Among 11 crystals that contain indium, one is sought whose band gap equals 1.091 eV to within 0.040 eV. Candidates are calculated one by one with PBEsol+D3(BJ) in Quantum ESPRESSO. All structures had been relaxed with PBEsol before these calculations. Listed below is the mean atomic mass, already available, for each candidate.

\begin{tabular}{lrr}
\hline
candidate & structure & mean atomic mass (u) \\
\hline
Al2GaIn3P6 & P3m1 & 54.50 \\
In7SbAs5P & R3m & 95.08 \\
In4AsPN2 & Pm & 74.15 \\
InSe & Pnnm & 96.90 \\
GaInSbN & R3m & 80.08 \\
In5C3N & P6\_3mc & 69.35 \\
GaInSbN & P3m1 & 80.08 \\
Cs2In2Br3Cl3 & Fmm2 & 84.15 \\
AlGaInP3 & P3m1 & 50.74 \\
InP & zinc blende & 72.90 \\
InAlN2 & P3m1 & 42.45 \\
\hline
\end{tabular}

For crystals that contain indium, earlier results indicate that the band gap is mostly smaller where the mean atomic mass is higher. This serves as a guide. The first candidate is InP. Its band gap comes out as 0.545 eV. The result falls short of the target. The next candidate should have a lower mean atomic mass, and AlGaInP3, at 50.74 u, is chosen. It yields 1.068 eV. This crystal fulfils the condition. The search ends after two runs.